# Finding the biaxial strain in the (001) plane that gives Al2SbAs (P-4m2) a chosen strain normal to the plane

What biaxial strain in the (001) plane gives Al2SbAs (P-4m2) a strain normal to the plane of −2.025 %, within 0.200 %? PBEsol+SOC calculations in VASP 6.6.1 provide the answer. Calculations are available only at -2, -1, +1 and +2 %.

The first run, at −2 %, gives 1.978 %.

+1 % comes next and gives −1.020 %. It was chosen because the value so far is too high and a crystal that is stretched in a plane usually gets thinner across it.

The last two runs, joined by a straight line, point to about +2.0 %. At +2 %, the nearest available setting, the value is −2.065 %.

That lies close enough to the target of −2.025 %, and the search stops here.